The task: find which of 13 crystals that contain aluminium reaches a band gap of 4.220 eV, within 0.100 eV, calculating one candidate at a time with PBE in GPAW 26.7.0. The crystal structures come from an earlier relaxation with PBEsol.

Each candidate comes with a known mean atomic mass, listed below.

| candidate | structure | mean atomic mass (u) |
|---|---|---|
| AlNi3 | P-6m2 | 50.8 |
| Mg3ScAlO6 | R3m | 21.9 |
| AlN | wurtzite | 20.5 |
| AlCo2Ir | P4/mmm | 84.3 |
| Al2In2Bi2AsP | Cmm2 | 100.9 |
| AlIn2As3 | P3m1 | 80.2 |
| LuAlGa2O6 | Cm | 43.7 |
| Al5InAs4P2 | Pmm2 | 50.9 |
| AlHg3 | I4/mmm | 157.2 |
| AlBP2 | Cm | 24.9 |
| ScAl2N3 | I-4m2 | 23.5 |
| AlGa2P2N | Imm2 | 40.4 |
| Ti4AlSbC2 | P-6m2 | 45.5 |

Among crystals that contain aluminium, a higher mean atomic mass mostly goes with lower values of band gap, according to earlier results. The search uses this. First comes Ti4AlSbC2, which gives 0.000 eV. That is too low, so a crystal with a lower mean atomic mass comes next: AlN, with 20.5 u. It gives 4.195 eV. The search ends with AlN, at 4.195 eV, after two runs.